Using rigid-ion Morse in LAMMPS 22 Jul 2025, we look for the biaxial strain in the (010) plane that brings the density of MgAl2O4 (Imma) to 3.64 g/cm³, allowing a tolerance of 0.01 g/cm³. It should be kept in mind that the calculations were restricted to -1.2, 0, +1.2 and +2.4 %.

Starting at -1.2 %, the result is 3.76 g/cm³. The current value is too high, and the physics offers a clear guide here: stretching a crystal usually lowers its density. Following this, the search turns to +1.2 %, where the value is 3.64 g/cm³. This result, 3.64 g/cm³ at +1.2 %, is within the tolerance, so +1.2 % is the answer.